I wanted to find the pressure at which the lattice parameter c of SrNi2Ge2 (I4/mmm) reaches 10.0261 Å, within 0.0200 Å, using PBE calculations in VASP. Calculations can be carried out at 0, 3, 6 and 9 GPa and at no other setting.

I began with a run at 0 GPa, which gave 10.3442 Å. The value so far is too high. Since pressure usually shortens the lattice parameters, I moved to 3 GPa, which gave 10.1603 Å. From a straight line through the last two runs I expected the target near 5.2 GPa. The run at 6 GPa, the nearest setting, gave 10.0287 Å. The result lies within the tolerance of the target, so no further runs are needed.